We seek a crystal among 14 crystals of space group P6_3/mmc with an effective hole mass of 1.241 mₑ, within 0.040 mₑ. The effective hole mass is computed for one candidate at a time. The calculations use PBEsol in GPAW. The band gaps below are taken from earlier calculations, one per candidate.

```
candidate	band gap (eV)
PbTe	1.0
GaCuS2	0.9
Na3P	0.4
SrReH9	3.4
YAlO3	3.6
BaLiAs	0.8
Sr3ReH7	0.8
RbBiTe2	1.0
AlN	3.3
LiTaS2	0.7
MgHCl	2.9
SiGe	0.3
CsMgBr3	4.1
Na3Sb	0.4
```

Earlier results for crystals of space group P6_3/mmc show a pattern. Those with a larger band gap mostly have a larger effective hole mass. This guides the choice.

The first calculation is for BaLiAs. It yields 0.179 mₑ.

The result lies below the target. So we move to a larger band gap. SrReH9, with 3.4 eV, gives 0.577 mₑ.

The value is too low. We choose CsMgBr3, whose band gap is larger, at 4.1 eV. It returns 1.259 mₑ.

That is the crystal we wanted. The search took three runs.